The aim is to identify, among 10 crystals of three elements, one with a transverse speed of sound of 1.589 km/s (within 0.100 km/s), calculating candidates one after another with MACE-MPA-0 in MACE. The mean atomic mass is already known for every candidate and is listed below.

| candidate | mean atomic mass (u) |
|---|---|
| Zr3Ti2N5 (C2/m) | 43.94 |
| Zn2HgO3 (P3m1) | 63.22 |
| LaMg2Ge2 (P-3m1) | 66.56 |
| Pd2SeO (Fmmm) | 76.95 |
| AlInSe3 (R-3c) | 75.74 |
| NiIrSi2 (Pmn2_1) | 76.77 |
| CrMo2N3 (P-3m1) | 47.65 |
| TaNb3C4 (R-3m) | 63.46 |
| Sc2AlCo (P4/mmm) | 43.96 |
| SrSi2Ge2 (P-3m1) | 57.81 |

Among crystals of three elements, a higher mean atomic mass has mostly gone with a lower transverse speed of sound in earlier results, and the choice of candidates follows this trend. To begin, TaNb3C4 is taken, giving a transverse speed of sound of 4.493 km/s. As the value is above the target, NiIrSi2 is chosen next for its higher mean atomic mass of 76.77 u, and it gives 3.023 km/s. The value lies above the target. The search therefore moves to Pd2SeO, whose mean atomic mass of 76.95 u is higher, and obtains 1.562 km/s. This matches 1.589 km/s within the tolerance, and the search ends with this crystal.